Finding the share of Zr replaced by Ti that gives ZrC (rock salt) a chosen volume per atom

We look for the share of Zr replaced by Ti at which ZrC (rock salt) has a volume per atom of 11.411 Å³, within 0.100 Å³, using PET-OMAD-S in UPET. Only the settings 0, 25, 50, 75 and 100 % are available for runs.

The search begins with a run at 0 %, which gives 12.719 Å³. Starting from an extreme setting gave a value that is too high. That leaves settings on one side only, and the next run, with 25 %, gives 12.086 Å³. A straight line through the last two runs reaches the target at about 52 %. The nearest available setting is 50 %, which gives 11.410 Å³. That is within the tolerance, which ends the search after three runs.